Calculations with r2SCAN, carried out in the unnamed code, were used to determine the pressure at which the change in volume per atom of LaCu2 (P6/mmm) equals -11.139 % within 0.400 %. The search is restricted to the computed settings, namely 2.5, 5, 7.5 and 10 GPa.

Starting at 2.5 GPa, the value obtained is -3.385 %.

A value that is too high at the outermost setting leaves only one direction open. This was the outcome of the first run, and the search continued with 7.5 GPa, which gave -8.762 %.

A linear estimate from the last two results places the target near 9.7 GPa. The closest setting, 10 GPa, gives -10.973 %.

This value lies within the tolerance of the target, and the search stops after three runs.